Finding the biaxial strain in the (10-10) plane that gives AlInSbAs (P3m1) the wanted density

Here the target is a density of 4.82 g/cm³ for AlInSbAs (P3m1), within 0.01 g/cm³, and the quantity we vary is the biaxial strain in the (10-10) plane. Calculations are done with PBEsol in the unnamed plane-wave code. Keep in mind that calculations are available only at -0.75, 0, +0.75 and +1.5 %, so the answer has to be one of these settings.

The calculation at 0 % comes out at 4.92 g/cm³. So far the result is too high. Recall that stretching a crystal usually lowers its density. Following that, we try +1.5 % next and obtain 4.82 g/cm³. The result lies within the tolerance, and we are done.